The share of Mg replaced by In is sought at which the lattice parameter a of Na2MgPb (P6_3/mmc) comes to 5.13 Å (tolerance 0.01 Å). Method: PET-OMAD-S in UPET. The search is restricted to the settings 0, 25, 50 and 100 %.

The first run, at 50 %, gives 5.18 Å. Too high, but which way to go is not yet known. At 100 %: 5.27 Å. A linear estimate puts the target at about 22 %, so 25 % is next and gives 5.14 Å. The target of 5.13 Å is met within the tolerance, and the search stops here.